# Matching a wanted mean nearest-neighbour distance within crystals of four elements

The goal is a crystal with a mean nearest-neighbour distance of 2.3549 Å. A deviation of up to 0.0200 Å is accepted. There are 9 crystals of four elements to choose from. We calculate them one by one with HSE12s in the unnamed code. For all candidates, the mean atomic mass is known in advance. It is given below.

| candidate | structure | mean atomic mass (u) |
|---|---|---|
| In8CoCuPd2 | I4/mmm | 104 |
| GaCuTeS | Cc | 73 |
| AlGaAu2O4 | R-3m | 69 |
| Mg2HfGeSe6 | R3 | 77 |
| BaYFe2O5 | P4/mmm | 46 |
| Mg2TiGeSe6 | R3 | 64 |
| Al4Co2RhRu | I4/mmm | 54 |
| Cu2ZnSnS4 | I-4 | 55 |
| Sr2CaRuO6 | I4/m | 41 |

Earlier results for crystals of four elements show that those with a higher mean atomic mass mostly have a larger mean nearest-neighbour distance. This guides the choice of candidate.

1. The first candidate is Mg2HfGeSe6. Its mean nearest-neighbour distance comes out at 2.5905 Å.
2. Since the result is too high, Cu2ZnSnS4 comes next. Its mean atomic mass of 55 u is lower. The calculation gives 2.3536 Å.

This is the crystal that was sought.